Among 13 films that contain oxygen, the search is for a crystal with an electron affinity of 3.254 eV, allowing 0.100 eV. Each candidate's electron affinity is computed in turn with PBEsol in SIESTA. The geometries were not optimised in these calculations but taken from an earlier relaxation with PBE. The table below lists the candidates together with their band gap, as obtained in earlier calculations.

```
candidate,crystal structure,film,band gap (eV)
Ga2O3(100),C2/m,18.2 Å,1.8
SiGeO4(001),P2_1/c,9.4 Å,2.5
ZrTiO4(100),C2/m,15.4 Å,1.9
MgZrO3(11-20),R3c,10.7 Å,3.8
MgSiO3(11-20),R3c,9.8 Å,3.3
Li2ZrO3(010),C2/c,9.1 Å,3.0
ScAl3O6(10-10),P-3m1,10.9 Å,3.1
ZrO2(100),Pca2_1,5.3 Å,3.7
LuNbO4(001),P2_1,16.0 Å,2.7
Mg3CdO4(010),C2/m,7.7 Å,0.8
AlGaO3(11-20),R-3,4.9 Å,1.9
KLaHf2O6(100),Imm2,11.7 Å,3.6
Sr2ZrTiO6(100),I4/m,11.4 Å,2.9
```

Earlier results for films that contain oxygen show that those with a larger band gap mostly have a smaller electron affinity, and this guides the choice among the candidates.

Beginning with Mg3CdO4(010), the electron affinity is found to be 3.581 eV. The result exceeds the target, and the search turns to a larger band gap. The choice is Ga2O3(100), at 1.8 eV, which yields 5.250 eV. The outcome for Ga2O3(100) runs against the rule of thumb and takes the value away from the target. Other factors besides the band gap must play a part, and the search continues. Since the value is too high, the next candidate should have a larger band gap. MgSiO3(11-20), with 3.3 eV, gives 3.137 eV. Linear estimation gives a band gap of about 3.2 eV for the target. Among the candidates left, ScAl3O6(10-10) lies nearest at 3.1 eV, and its result is 3.200 eV. This crystal fulfils the requirement, and no further candidates need to be examined.